We wanted to find the shear strain between [100] and [001] at which ScInN2 (P4/mmm) had a minimum direct gap of 0.816 eV, give or take 0.005 eV. For that we ran PBEsol in VASP. Only the settings 0, +1.12, +2.25 and +3.38 % are admissible for the calculations.

To begin with we ran at 0 %, and the result was 0.875 eV. That first run, at the outermost setting, gave a value that was too high. Nothing lay past it, so we went the other way to +1.12 %, and the result was 0.858 eV.

Going by a straight line through the two latest results, the target sat at roughly +3.9 %. The closest setting on offer was +3.38 %, which came out at 0.768 eV. A straight line through the last two runs reached the target at about +2.2 %. The nearest setting available was +2.25 %, and it gave 0.818 eV. That fell inside the tolerance, and we were done after four runs.